# LaCoO3 (cubic perovskite): finding the pressure that gives a wanted mean nearest-neighbour distance

We looked for the pressure at which the mean nearest-neighbour distance of LaCoO3 (cubic perovskite) comes to 2.036 Å, allowing a tolerance of 0.001 Å. Each run used PBEsol in VASP. Bear in mind that we can only look at 0, 1.5, 3 and 6 GPa, since those are the settings for which runs can be done here.

Starting from 0 GPa, the first result is 2.045 Å.

The value so far is too high. Since pressure usually brings the atoms closer together, the next setting to try is 1.5 GPa, which gives 2.040 Å.

A straight-line estimate through the last two runs lands at about 2.7 GPa. Since 3 GPa is the nearest available setting, that was run next, giving 2.036 Å.

The search is finished: the result lies within the tolerance, reached in three runs.